Among 10 crystals of space group C2/m, we look for one that reaches a band gap of 1.4 eV, within 0.1 eV, calculating each candidate with r2SCAN in VASP. Before these calculations, the crystal structures were relaxed with rev-vdW-DF2.

The following table shows the mean atomic mass, known in advance for every candidate.

| candidate | mean atomic mass (u) |
|---|---|
| Sn2H2O | 51 |
| Ta2PdS6 | 73 |
| CdSn3S4 | 75 |
| AlBSb2 | 70 |
| AlB2N3 | 15 |
| CoCl2 | 43 |
| AlBAs2 | 47 |
| CrPSe3 | 64 |
| MnPSe3 | 65 |
| AlCuSb4Te8 | 114 |

Earlier results for crystals of space group C2/m show that those with a higher mean atomic mass mostly have a smaller band gap, and this guides the choice of the next candidate. The first candidate, CrPSe3, gives 0.0 eV. Too low, so we pick a crystal with a lower mean atomic mass, namely CoCl2 at 43 u. It yields 1.4 eV. That matches the target of 1.4 eV, and the search stops after two runs.